The target was a mean nearest-neighbour distance of 2.4023 Å, within 0.0010 Å, for FeAuTeO (Cmme), to be reached by choosing the biaxial strain in the (001) plane. The calculations were done with PBE in the unnamed code. Runs were possible only at -2.25, -1.5, -0.75 and 0 %.

The starting point was 0 %, where the value came out as 2.4290 Å. The last value was too high. The next setting, −0.75 %, was taken from the side indicated by the fact that stretching a crystal usually moves its atoms apart, and the run gave 2.4201 Å.

From the last two runs, a linear estimate placed the target near −2.25 %. The closest setting that could be used was −2.25 %, where the value was 2.4027 Å. The result matched the target of 2.4023 Å within the tolerance, and no further runs were made.